A sequence of runs with PBEsol in VASP 6.6.1 is carried out to identify the biaxial strain in the (0001) plane at which the volume per atom of TiO2 (P3_121) equals 19.691 Å³ within 0.020 Å³. The settings considered here are restricted to 0, +1.2, +2.4 and +3.6 %.

The first run, at +2.4 %, yields 19.991 Å³.

It is known that stretching a crystal usually gives it more volume. With the current value too high, the calculation was therefore repeated at 0 %, which yielded 19.694 Å³.

With 19.694 Å³ at 0 %, the target is met within the tolerance.